Using MS2 in GPAW, I calculate the minimum direct gap of 11 crystals that contain scandium one at a time until one reaches 0.755 eV within 0.100 eV. The geometries come from a prior relaxation carried out with PBE.

I start from the known mean atomic mass of the candidates, listed here.

\begin{tabular}{lrr}
\hline
candidate & structure & mean atomic mass (u) \\
\hline
Sc2AlN3 & P-3m1 & 26.49 \\
ScAl2GaN4 & Cm & 28.08 \\
SrSc2Si2 & P4mm & 46.74 \\
ScAlN2 & P4/mmm & 24.99 \\
YSc2InN4 & Cmmm & 43.71 \\
Sc2GaInO6 & P-6m2 & 37.04 \\
ScInCu2O4 & P-3m1 & 43.86 \\
NaLiSc2Se4 & P4/mmm & 54.47 \\
ScN & P6\_3/mmc & 29.48 \\
Sc2AlBN4 & Cm & 22.97 \\
ScAlN2 & R3m & 24.99 \\
\hline
\end{tabular}

In earlier results for crystals that contain scandium, the minimum direct gap mostly went down when the mean atomic mass went up. This guides the search. My first run is for ScAlN2 (R3m), and the result is 3.333 eV. Above the target. A crystal with a higher mean atomic mass comes next, NaLiSc2Se4 with 54.47 u, giving 0.193 eV. A linear estimate from the last two results gives a mean atomic mass of roughly 49.19 u. The closest remaining candidate is SrSc2Si2 (46.74 u), which yields 0.910 eV. I did not find a suitable crystal. Based on the results and the guiding rule, the target of 0.755 eV calls for a mean atomic mass between 46.74 u and 54.47 u, and the candidates not yet computed all lie outside that range. Over three runs, the closest result was for SrSc2Si2, with 0.910 eV.